To find the strain along [1-100] under uniaxial stress at which the transverse strain of BN (P6_3/mmc) comes to −0.13 % (within 0.02 %), I ran rev-vdW-DF2 calculations in VASP 6.6.1. Settings other than -3, -1.5, +1.5 and +3 % could not be run, so only those values are covered.

A first run at −3 % yields 0.26 %. Here the physics helps: a crystal that is stretched in one direction usually shrinks across it. With the current value too high, the search moves to −1.5 %, giving 0.13 %. The last two results, joined by a straight line, hit the target at roughly +1.5 %. So next is +1.5 %, giving −0.12 %. That matches −0.13 % within tolerance, so the search is done.